Goal: a density of 9.983 g/cm³ for Ag (hcp), within 0.010 g/cm³, by adjusting the biaxial strain in the (11-20) plane. All runs use SevenNet-0 in SevenNet 0.13.0. Runs are possible at -1.5, -0.75, 0, +0.75 and +1.5 %, and at no settings outside this list.

At 0 %, the first calculation yields 9.900 g/cm³. So far the result has been too low. Stretching a crystal usually lowers its density, which is why I chose -0.75 % for the next run. The result was 9.945 g/cm³. A linear estimate from the last two runs puts the target near -1.38 %, so I run at -1.5 %, the closest setting available. It gives 9.985 g/cm³. This result is close enough to the target of 9.983 g/cm³, and I end the search after three runs.